Calculations with PBEsol in Quantum ESPRESSO 7.5 are used to find the biaxial strain in the (001) plane that brings the bulk modulus of SnO2 (rutile) to 226 GPa, within 3 GPa. Calculations can be done at -3, -2, -1 and 0 % and at no other setting.

Starting at 0 %, the result is 192 GPa.

A value that is too low at the outermost setting leaves a single direction open. The search therefore continues with -2 % and obtains 218 GPa.

A linear estimate from the last two runs puts the target at about -2.6 %. The nearest available setting, -3 %, gives 231 GPa.

The neighbouring settings -3 % and -2 % give results on either side of 226 GPa, but neither lies within the tolerance. The closer of the two is -3 %, with 231 GPa. A straight line between the two results reaches 226 GPa at about -2.6 %.

All runs described in this section are collected in the following table in the order they were carried out.

```
strain (%)  bulk modulus (GPa)
0                          192
-2                         218
-3                         231
```